This section finds, by PET-OMAD-S calculations in UPET, the pressure at which the lattice parameter b of W4Si3Ge5 (Imm2) comes within 0.0100 Å of 9.0951 Å. Calculations are available only at 0, 5, 10 and 15 GPa.

Run 1: 5 GPa, result 9.1683 Å. It is known that pressure usually shortens the lattice parameters. As the value so far is too high, the search continued with 15 GPa. The result was 9.0328 Å. The straight line through the previous two results meets the target at roughly 10.4 GPa, so the next run is at 10 GPa, the closest setting available. It gives 9.0972 Å. This satisfies the tolerance for the target value 9.0951 Å, and the search ends after three runs.